At what share of Ga replaced by In does the volume per atom of Ga2AsN (P-4m2) reach 20.8 Å³, within 0.2 Å³? We answer this with PET-OMat-S calculations in UPET. Runs are limited to 0, 25, 50, 75 and 100 %, and no intermediate settings are available.

We begin at 25 %, which gives 18.3 Å³. As the result is too low and the direction of change is not yet known, a second calculation follows at 50 %. It yields 19.5 Å³. The last two results define a straight line that meets the target at about 77 %. At 75 %, the nearest setting available, the value is 20.8 Å³. The deviation from the target is now within the tolerance. In all, three runs were made.